We search 13 crystals that contain gallium for one whose band gap equals 1.18 eV within 0.10 eV. Each candidate in turn gets a calculation with LAK in VASP 6.6.1. The crystal structures come from an earlier relaxation with HSE06.

The table below lists the mean atomic mass of each candidate, which is already known:

```
candidate             mean atomic mass (u)
GaSiO3 (P-31m)                          29
AgGaS2 (I-42d)                          60
ScGaN2 (R-3m)                           36
GaInCd4Ag2Se8 (Amm2)                    93
Sc3Ga3WO12 (R3)                         38
Al4GaAsP4 (Cm)                          38
BaGa2O4 (P6_322)                        49
GaCd2AgSe4 (I-42m)                      90
Ba2AlGa3O8 (P3)                         46
LaGa2Ag3O6 (C2/m)                       58
AlGaAg2S4 (I-4)                         55
SrAlGaS4 (P4/nbm)                       45
Ga2In3P5 (I-4m2)                        64
```

The choice follows a trend from earlier results for crystals that contain gallium: those with a higher mean atomic mass mostly have a smaller band gap.

Starting with Ga2In3P5, we find a band gap of 1.85 eV. Too high, so we pick a crystal with a higher mean atomic mass, namely GaCd2AgSe4 at 90 u. It yields 1.23 eV. The crystal thus fulfils the condition, and the search ends after two runs.